This entry records a search for the biaxial strain in the (0001) plane at which ScInN2 (P3m1) has a volume per atom of 14.880 Å³, to within 0.010 Å³. All runs use PBEsol in VASP. It should be recorded that runs were possible at -1.5, -0.75, 0, +0.75 and +1.5 % and at no other settings.

Starting at 0 %, the calculation yielded 14.781 Å³. Since the value so far is too low and stretching a crystal usually gives it more volume, the search continued with +1.5 %. This run gave 14.883 Å³. The result agrees with the target of 14.880 Å³ within the tolerance, so no further runs are needed. The search took two runs.